Locating the strain along [100] under uniaxial stress at which MgF2 (rutile) reaches a target volume per atom

The question is which strain along [100] under uniaxial stress brings the volume per atom of MgF2 (rutile) to 11.126 Å³, within 0.006 Å³. Calculations with WC in SIESTA answer it. Runs are available only at -4.5, -3, -1.5 and 0 %.

At 0 % the result is 11.143 Å³.

The value is too high. Since stretching a crystal usually gives it more volume, the next setting is -1.5 %, which gives 11.114 Å³. The search ends without a match. Settings -1.5 % and 0 % are adjacent and bracket the target of 11.126 Å³. Neither result is within tolerance. Closest: -1.5 %, with 11.114 Å³. A straight line between them gives about -0.9 %.